## Search of crystals of space group I-4m2 by volume per atom

Which of 11 crystals of space group I-4m2 has a volume per atom of 27.71 Å³, within 0.60 Å³? The volume per atom is calculated for one candidate at a time, with optB88-vdW in VASP.

The table below gives the known mean atomic mass of each candidate.

```
candidate  mean atomic mass (u)
AlB2AsP2                     31
SrCuPdGe2                    81
AlGaPN                       35
GeBiSbSe4                   103
AlGa2AsP2                    51
AlIn2AsP2                    66
GeBiSbTe4                   131
Al2InN3                      35
SrZnCuGe2                    72
GeBiSbS4                     76
SrCuAuGe2                    99
```

For crystals of space group I-4m2, those with a higher mean atomic mass mostly have a larger volume per atom. This guides the choice.

The first candidate is GeBiSbTe4. Its volume per atom comes out as 33.30 Å³. Too high. Next is GeBiSbSe4, whose mean atomic mass is lower (103 u). The result is 27.47 Å³. This crystal matches the target. The search ends.